For ReWS4 (single layer), the share of S replaced by Se is sought at which the lattice parameter a comes to 3.178 Å within 0.005 Å. The runs use optB88-vdW in CP2K 2026.2. Calculations are available only at the following settings: 0, 25, 50, 75 and 100 %.

The search begins at 100 %, with a result of 3.263 Å. Because the first setting lay at the limit of the range and the value came out too high, only one side is left to search. The run at 75 % gives 3.242 Å.

Still short of the target, the next run goes further, to 50 %, and yields 3.212 Å. Drawing a straight line through the last two results puts the target near 22 %. At 25 %, the nearest setting, the value is 3.179 Å. With this value inside the tolerance, the search is complete after four runs.